**The volume per atom of crystals with the Heusler structure and the search for a target value**

The aim was to find, among 16 crystals with the Heusler structure, a crystal with a volume per atom of 18.05 Å³ within 0.30 Å³. Calculations used TPSS in VASP, one candidate after another. For each candidate, the table gives the known mean atomic mass.

| candidate | mean atomic mass (u) |
|---|---|
| VBeFe2 | 42.9 |
| MnAlNi2 | 49.8 |
| MnGaNi2 | 60.5 |
| MnGaPd2 | 84.4 |
| ZrInCu2 | 83.3 |
| MnNi2Sn | 72.8 |
| MnAlCu2 | 52.3 |
| BeAlCo2 | 38.5 |
| AlGaCo2 | 53.6 |
| AlGaNi2 | 53.5 |
| Ba2AgSb | 126.1 |
| MnGaPt2 | 128.7 |
| VAlFe2 | 47.4 |
| NiAu2Sn | 142.8 |
| MnAlCo2 | 49.9 |
| MnAg2Sn | 97.3 |

Earlier results for crystals with the Heusler structure show that those with a higher mean atomic mass mostly have a larger volume per atom. We used this to guide the choice. The first calculation, for ZrInCu2, gives 16.22 Å³. The value is too low. The next candidate, MnAg2Sn, has a higher mean atomic mass of 97.3 u and gives 18.06 Å³. The result lies within the tolerance. This crystal is the one sought for a target of 18.05 Å³, found after two runs.